Required biaxial strain in the (111) plane for a target minimum direct gap in LiF (rock salt)

The minimum direct gap of LiF (rock salt) depends on the biaxial strain in the (111) plane. Target: 12.191 eV, tolerance 0.010 eV. Each run is a PBE0@PBE calculation in GPAW 26.7.0. All geometries come from a prior relaxation with PBEsol. Runs are possible at -0.5, 0, +0.5 and +1 % only.

First run, at 0 %: 12.288 eV. That is too high. One run does not show which way to go, so a second run is made at +1 %. It gives 12.091 eV.

The last two points, joined by a straight line, hit the target near +0.49 %. Next run: +0.5 %. Result: 12.192 eV. The target was 12.191 eV. This result is within the tolerance, so the search stops.